We sought to identify which of 11 crystals that contain iron has a net spin moment per atom of 1.023 μB, to within 0.060 μB, by calculating the net spin moment per atom of one candidate at a time with PW91 in GPAW. The structures were not relaxed in this step but had already been optimised with PBEsol.

Earlier calculations provide the density of states near the Fermi level of each candidate. These are collected in the following table.

```
candidate,DOS within 0.2 eV of the Fermi level (states/eV per atom)
SrCaNbFeO6 (F-43m),0.377
TiFe3O6 (R3),0.519
Ca2Fe2S2OF2 (I4/mmm),0.454
Zn2CrFe (P4/mmm),0.722
FeSn (P6/mmm),0.893
Fe3NiO6 (R3),0.912
Fe4CoNi (Pm),0.935
FePd3 (Cu3Au type),0.868
Fe6CoPt (P4/mmm),0.657
Fe2Co5Pt3 (P3m1),1.129
SrZrFe2O6 (R32),0.433
```

In previous work on crystals that contain iron, crystals with a higher density of states near the Fermi level were found for the most part to have a larger net spin moment per atom. This observation informed the order in which candidates were examined. The search started with Zn2CrFe, yielding 1.266 μB. Since the value was too high, Fe6CoPt was calculated next, its density of states near the Fermi level of 0.657 states/eV per atom being lower. The result was 2.244 μB. Against expectation, Fe6CoPt took the value further from the target. The density of states near the Fermi level therefore does not determine the outcome on its own, and the search proceeded. With the result above the target, the search moved to SrCaNbFeO6, whose density of states near the Fermi level is lower at 0.377 states/eV per atom, and obtained 0.100 μB. Joining the last two results by a straight line gives a density of states near the Fermi level of approximately 0.498 states/eV per atom for the target. The candidate nearest to this, TiFe3O6 (0.519 states/eV per atom), returned 0.999 μB. As the value lies within the tolerance, this is the crystal sought, found after four runs.